The aim is to find the biaxial strain in the (001) plane at which the volume per atom of Fe4CoNi2Pd (Amm2) reaches 11.64 Å³, to within 0.03 Å³. The volume per atom is calculated with PBEsol in the unnamed code. Calculations are available only at the following settings: 0, +1.5, +3 and +4.5 %.

At 0 %, the first run yields 11.46 Å³. As the result to date is too low, and because stretching a crystal usually gives it more volume, the search moves to +3 %. This gives 11.87 Å³. The last two runs, joined by a straight line, point to about +1.3 %. The nearest setting that can be used is +1.5 %, giving 11.66 Å³. This is within the tolerance, and the search ends after three runs.